### Biaxial strain in the (100) plane required for a target in-plane stress of AlGaIn3Sb5 (Cm)

Target: an in-plane stress of -1.369 GPa for AlGaIn3Sb5 (Cm), within 0.200 GPa, set by biaxial strain in the (100) plane. Runs use PBE in VASP. Settings other than -3, -1.5, +1.5 and +3 % are not available.

First run: +3 %, with 2.166 GPa.

The current value is too high. It is known that more stretching needs more tensile stress, so the search moves to -1.5 % and obtains -1.261 GPa. The result is within the tolerance, so the search stops here, after two runs.